Exercise: which of 11 crystals of space group Pm-3m has a volume per atom of 27.0 Å³, within 0.7 Å³? The volume per atom is calculated one candidate at a time with r2SCAN+rVV10 in VASP 6.6.1.

Known values of the mean atomic mass for the candidates are as follows.

| candidate | mean atomic mass (u) |
|---|---|
| Ca3GeO | 41.8 |
| Ca3PbO | 68.7 |
| Lu3ScSb4 | 132.1 |
| ZrHf3O8 | 62.9 |
| La3InN | 109.1 |
| LuB6 | 34.3 |
| Fe4N | 47.5 |
| Hf3GeO8 | 61.3 |
| Y3InO | 79.5 |
| Ca3SnO | 51.0 |
| YIn3N4 | 61.2 |

Among crystals of space group Pm-3m, a higher mean atomic mass mostly goes with a larger volume per atom, according to earlier results. The search uses this rule.

1. For Ca3SnO, the first candidate, the calculation gives 22.3 Å³.
2. This is too low, so a crystal with a higher mean atomic mass is tried next: Ca3PbO, whose mean atomic mass is 68.7 u. It gives 22.6 Å³.
3. The result is below target, so a higher mean atomic mass is called for. Y3InO has 79.5 u and comes out at 21.5 Å³.
4. Contrary to the expected trend, Y3InO lies further from the target. The mean atomic mass alone does not decide the outcome, and we proceed. To bring the value up, we go to a crystal with a higher mean atomic mass: La3InN, at 109.1 u. This gives 26.9 Å³.

The search therefore ends with this crystal.